**Exercise: searching crystals of space group Cmmm that contain oxygen for a wanted density**

This example searches among 10 crystals of space group Cmmm that contain oxygen. The goal is a density of 4.5 g/cm³, within 0.2 g/cm³. Each run calculates one candidate with MACE-MPA-0 in MACE 0.3.16. The mean atomic mass is known in advance for each crystal. Here are the values.

```
candidate   mean atomic mass (u)
Ti2Sn3O10                  40.79
NaSrTa2O6                  56.85
Ir3O8                      64.06
HfMoO4                     56.41
Hf3WO8                     70.61
BaTi3Pb2O9                 55.95
Zr2SiGeO8                  34.26
Ru3WO8                     51.25
NbSi3O8                    25.43
TiSnO4                     38.43
```

To choose, we look at earlier results for crystals of space group Cmmm that contain oxygen. There, a higher density mostly goes with a higher mean atomic mass.

Start with Ir3O8. Its density is 9.3 g/cm³.

Too high. We move to a lower mean atomic mass and choose NbSi3O8 (25.43 u). This gives 4.6 g/cm³.

This crystal meets the target of 4.5 g/cm³. We stop after two runs.